Among 11 crystals of space group I4mm, which one has a formation energy of -2.34 eV/atom, to within 0.09 eV/atom? Each candidate is calculated in turn with PBE, using the unnamed code.

Each candidate is listed below together with its mean atomic mass, which is known in advance.

| candidate | mean atomic mass (u) |
|---|---|
| ZrTi3NbN5 | 39.78 |
| Fe2Co2Ni | 57.65 |
| K2La2ZrSn3O12 | 49.77 |
| Mn4Fe3Co4Ni4Cu | 57.58 |
| LaNi2SiBi | 98.67 |
| LaNi2SnPb | 116.44 |
| SrCaRuO4 | 41.82 |
| LaAl3Ag | 65.55 |
| BaSrTi2O6 | 41.67 |
| CuPt2Mo2 | 129.12 |
| LaAl3Pd | 65.26 |

To guide the choice, we rely on earlier results for crystals of space group I4mm: where the mean atomic mass is higher, the formation energy is mostly higher as well. First, LaNi2SiBi is calculated, giving a formation energy of -0.56 eV/atom. To bring the value down, we pick a crystal with a lower mean atomic mass: K2La2ZrSn3O12, at 49.77 u. This gives -2.37 eV/atom. As this falls within the tolerance, the search ends with this crystal, after two runs in total.